Task: among 10 crystals that contain nickel, find one with a mean nearest-neighbour distance of 2.332 Å ± 0.009 Å. Each candidate is calculated separately with PBE in the unnamed plane-wave code.

For all candidates, the mean atomic mass is known in advance:

| candidate | mean atomic mass (u) |
|---|---|
| TiNiGe (Pnma) | 59.73 |
| NbCo2Ni (Pmm2) | 67.37 |
| MnNiSb (I-4m2) | 78.46 |
| FeNi4Au2 (R-3m) | 97.79 |
| NiAgO2 (R-3m) | 49.64 |
| Al2Ni (I4/mmm) | 37.55 |
| GaNi6SnP (P-6) | 63.51 |
| V3Co2NiSi3 (P3m1) | 45.96 |
| Cd3Ni2AgPtSn3 (Pm) | 111.37 |
| Ti2NiIrSi2 (P2_1/m) | 67.14 |

Guide for the choice: in earlier results for crystals that contain nickel, the mean nearest-neighbour distance was mostly larger where the mean atomic mass was higher. MnNiSb comes first and gives 2.568 Å. The result is above the target. We move to a lower mean atomic mass and take V3Co2NiSi3 (45.96 u), which gives 2.336 Å. This crystal matches the target value 2.332 Å, so the search stops after two runs.